**Reaching a target maximum zone-centre phonon frequency without LO shift in AlInP2 (P-4m2) by varying the strain along [100] under uniaxial stress**

The task is to find the strain along [100] under uniaxial stress that brings the maximum zone-centre phonon frequency without LO shift of AlInP2 (P-4m2) to 427.03 cm⁻¹, within 0.70 cm⁻¹. Each run is a PBEsol calculation in VASP. Runs are available only at -3.6, -2.4, -1.2 and 0 %.

First run: at 0 %, the result is 412.56 cm⁻¹.

The first run used an extreme setting. Its value is too low. Only settings on one side remain. The next run uses -2.4 %. It gives 423.27 cm⁻¹.

Draw a straight line through the last two results. It meets the target near -3.2 %. We run the nearest setting, -3.6 %, and get 427.41 cm⁻¹.

This meets the target within the tolerance. The search took three runs.